This entry determines the pressure at which CaSnO3 (R-3) attains a volume per atom of 12.9 Å³, within a tolerance of 0.1 Å³. The calculations use PBE+D3(BJ) and were run in SIESTA 5.4.2. It should be understood that results can be obtained solely at 0, 3, 6, 9 and 12 GPa.

The search begins at 12 GPa, where the value obtained is 12.6 Å³. The next run uses 6 GPa and gives 13.1 Å³. This setting was chosen because the value so far was too low, and pressure lowers the volume per atom.

A linear estimate from the last two results places the target near 8.4 GPa. The run is therefore made at 9 GPa, the closest setting available, and yields 12.8 Å³. The target is reached at 9 GPa, with 12.8 Å³. A total of three runs was needed.